## Identifying crystals that contain tin with a target band gap

From a pool of 14 crystals that contain tin, one candidate at a time is calculated with PBE0@PBE in GPAW, with the goal of finding a band gap of 3.61 eV to within 0.20 eV. Structural relaxation was carried out beforehand at the r2SCAN level.

Each candidate is listed below together with its mean atomic mass, which is known beforehand.

```
candidate            structure  mean atomic mass (u)
BaSrZrSnO6               F-43m                    53
WSnO5                       Pm                    55
SrSnO3        cubic perovskite                    51
GeSnO4                 P-42_1m                    43
SnSiO4                      Cc                    35
ZrSnPb2O6                Fm-3m                    72
SnSiO4                 P-42_1m                    35
Si4GeSnO12                  C2                    28
CsSnIBrCl               P4/mmm                    99
HfSnO4                I4_1/amd                    60
CdGe2SnN4                   Cm                    54
Si2Ge3Sn                  Imm2                    65
SnPbSb2Cl2O4              Amm2                    70
SiGe2Sn3N8                  Pm                    46
```

The choice of candidates is guided by the observation, from earlier results for crystals that contain tin, that a higher mean atomic mass tends to coincide with a smaller band gap. The initial calculation, for CdGe2SnN4, returns a band gap of 1.38 eV. The result is below the target, so Si4GeSnO12, with a lower mean atomic mass of 28 u, is calculated next and gives 6.55 eV. From a linear estimate through the last two points, the target should lie at a mean atomic mass of approximately 43 u. We therefore calculate GeSnO4 (43 u), the nearest remaining candidate, obtaining 3.61 eV. This crystal thus satisfies the target, and the search ends after three runs in total.